Selecting from crystals of two elements by maximum zone-centre phonon frequency without LO shift

I wanted to find which of 16 crystals of two elements has a maximum zone-centre phonon frequency without LO shift of 446.74 cm⁻¹, within 20.00 cm⁻¹, calculating the maximum zone-centre phonon frequency without LO shift for one candidate at a time with LDA+SOC in the unnamed plane-wave code.

The table below gives the mean nearest-neighbour distance of each candidate, taken from earlier calculations.

| candidate | mean nearest-neighbour distance (Å) |
|---|---|
| ScN (rock salt) | 2.21 |
| WS2 (P6_3/mmc) | 2.39 |
| ScSe (rock salt) | 2.67 |
| In2Pt (antifluorite) | 2.73 |
| ScP (rock salt) | 2.60 |
| TiC (zinc blende) | 2.01 |
| SnC (zinc blende) | 2.16 |
| InP (zinc blende) | 2.52 |
| ScS (rock salt) | 2.55 |
| ScTe (rock salt) | 2.87 |
| NbC (zinc blende) | 2.07 |
| ThAl2 (P6/mmm) | 2.76 |
| TaC (zinc blende) | 2.06 |
| WSi2 (I4/mmm) | 2.58 |
| TaPd (CsCl type) | 2.74 |
| PtPb2 (fluorite) | 2.87 |

Earlier results for crystals of two elements show that those with a larger mean nearest-neighbour distance mostly have a lower maximum zone-centre phonon frequency without LO shift. I use this to guide the choice.

1. Starting candidate: ScSe, result 256.57 cm⁻¹.
2. Since the value falls short of the target, I took WS2, whose mean nearest-neighbour distance is smaller at 2.39 Å. The result was 440.65 cm⁻¹.

This is the crystal the search was meant to find, and no further candidates need checking.